Worked example: the strain along [0001] under uniaxial stress at which LiSbTe2 (P-3m1) reaches a given volume per atom

At what strain along [0001] under uniaxial stress does the volume per atom of LiSbTe2 (P-3m1) reach 28.344 Å³, to within 0.020 Å³? We answer this with calculations using MACE-MPA-0 in MACE 0.3.16. Runs are available at -3, -2, -1 and 0 % only, so the answer must be sought among these settings.

At -2 % the calculation gives 28.467 Å³.

It is known that stretching a crystal usually gives it more volume. With the present result too high, that points us towards -3 %, and the calculation there gives 28.355 Å³. This lies within the tolerance, so we are finished after two runs.